We look for the thickness of a film with (111) faces that brings the mean nearest-neighbour distance of CeAl3 (Cu3Au type) to 2.89 Å (tolerance 0.01 Å), calculating with PBEsol in the unnamed code. Runs are restricted to 5, 9.9, 14.9 and 19.9 Å, and no other settings can be requested.

We start at 19.9 Å and obtain 2.96 Å.

14.9 Å is tried next and gives 2.94 Å. It was the only direction left, because the first run used an extreme setting and its value was too high.

The last step went the right way but not far enough, so the next run is at 9.9 Å. It gives 2.89 Å.

That is close enough to the target of 2.89 Å, and no further runs are needed.